Finding the biaxial strain in the (001) plane that gives Sr2MgWO6 (I4/m) a chosen density

Using PET-OMAD-S in UPET, we search for the biaxial strain in the (001) plane at which the density of Sr2MgWO6 (I4/m) comes to 6.57 g/cm³, allowing a deviation of 0.01 g/cm³. Our calculations admit no settings other than -3, -2, -1 and 0 %.

The first run, at 0 %, gives 6.48 g/cm³.

The value so far is too low. Since stretching a crystal usually lowers its density, the next run moves to -1 %, which gives 6.57 g/cm³.

The value falls within the tolerance, which concludes the search.